### Finding the strain along [110] under uniaxial stress that gives LiYCu4 (F-43m) a target volume per atom

At which strain along [110] under uniaxial stress does the volume per atom of LiYCu4 (F-43m) reach 14.639 Å³, within 0.005 Å³? Calculations with PBEsol in GPAW answer this. Only the settings -2.25, -1.5, -0.75 and 0 % are available for runs.

Run 1 at -1.5 %: 14.605 Å³. The current value is too low. Since stretching a crystal usually gives it more volume, the next run uses -0.75 %, which gives 14.637 Å³. This meets the target 14.639 Å³ within the tolerance. The search ends here, after two runs.